# The biaxial strain in the (0001) plane that gives Li8HfO6 (R-3) a chosen minimum direct gap

This search looks for the biaxial strain in the (0001) plane that brings the minimum direct gap of Li8HfO6 (R-3) to 8.765 eV. A deviation of up to 0.010 eV is accepted. All runs use GLLB-SC in GPAW 26.7.0. Structural relaxation was done separately, using PBE. The set of possible settings was limited to -1, 0, +1 and +2 %.

The first run, at 0 %, gives 8.836 eV.

The value is too high. A single run cannot show the trend, so we also run at −1 %. That gives 8.899 eV.

A straight line through the last two runs reaches the target at about +1.1 %. The nearest available setting is +1 %. It gives 8.765 eV.

This value meets the target of 8.765 eV within the tolerance. The search is complete.